This section records a search for the strain along [100] under uniaxial stress at which the volume per atom of SiO2 (rutile) equals 7.59 Å³ to within 0.01 Å³. All runs used BKS in LAMMPS. Only the settings -1, 0, +1 and +2 % are open to calculation here.

At 0 %, the first run gives 7.62 Å³.

So far the value is too high. Since stretching a crystal usually gives it more volume, I moved to -1 %, which gives 7.59 Å³. The result meets the target of 7.59 Å³ within the tolerance, so the search ends after two runs.